**A chosen formation energy sought among crystals of space group I-4**

For 13 crystals of space group I-4, the aim was to find one with a formation energy of -3.108 eV/atom, within 0.100 eV/atom. The formation energy was obtained one candidate at a time, with r2SCAN in VASP.

The mean atomic mass is already known for every candidate and is listed below:

| candidate | mean atomic mass (u) |
|---|---|
| BeAg2SnSe4 | 82.42 |
| Cu2GeSnP4 | 55.29 |
| Ga2AgAuS4 | 71.57 |
| ZnAgPO4 | 38.32 |
| ZnGaInTe4 | 108.62 |
| Hf2NbGaO8 | 53.97 |
| ZnCuAgSiSe4 | 72.60 |
| GaIn4N5 | 59.90 |
| ZrHfTiSiO8 | 39.47 |
| Zn2AlPN4 | 30.59 |
| HfSn5N8 | 63.15 |
| ZrCuAgHgS4 | 73.93 |
| TiSiO4 | 23.32 |

Among crystals of space group I-4, earlier results indicate that the formation energy is mostly higher where the mean atomic mass is higher. This served as a guide in the search.

The search was started with HfSn5N8, which gave -0.128 eV/atom.

To bring the result down, TiSiO4 was taken next, as its mean atomic mass of 23.32 u is lower. It gave -3.125 eV/atom.

The tolerance is met, so this is the crystal that was being looked for.